## Choosing the share of Te replaced by Se for CaTe (rock salt) to reach a set volume per atom

Which share of Te replaced by Se gives CaTe (rock salt) a volume per atom of 29.78 Å³, within 0.30 Å³? To find out, we ran PBEsol calculations in VASP 6.6.1 at several settings. The calculations are restricted to the following settings: 0, 25, 50, 75 and 100 %.

A first calculation at 75 % gives a value of 26.94 Å³. That result is too low. To see which direction raises it, a second run is made at 100 %, giving 25.36 Å³. A straight line through the last two runs reaches the target at about 30 %. The nearest available setting is 25 %, which gives 29.89 Å³. This is within the tolerance, and the search ends with three runs in total.